Using VASP 6.6.1 with PBE+U, candidates among 10 crystals of three elements are calculated one by one until one has a maximum atomic spin moment of 4.75 μB, within 0.20 μB. The table below gives the volume per atom of the candidates as found in earlier calculations.

\begin{tabular}{lr}
\hline
candidate & volume per atom (Å³) \\
\hline
GdNi10Si2 (Immm) & 12.1 \\
Na6Mn2O5 (P4\_2/mnm) & 16.1 \\
CsMnF3 (cubic perovskite) & 17.0 \\
Gd13Mg7Co4 (R3m) & 26.2 \\
RbCrF4 (P4/mbm) & 16.0 \\
Ni5MoO8 (C2/m) & 10.8 \\
NiCu5O4 (Pmn2\_1) & 12.2 \\
KMn2F6 (Imma) & 16.8 \\
Ca3V2O7 (Cmc2\_1) & 12.1 \\
VPd2O4 (P4\_2/mbc) & 15.1 \\
\hline
\end{tabular}

Among crystals of three elements, a larger volume per atom mostly goes with a larger maximum atomic spin moment, according to earlier results. The choice follows this. The first calculation, for Ni5MoO8, gives 1.75 μB. To bring the value up, CsMnF3 is chosen (volume per atom 17.0 Å³, larger). Result: 4.69 μB. Match found. The search ends with this crystal.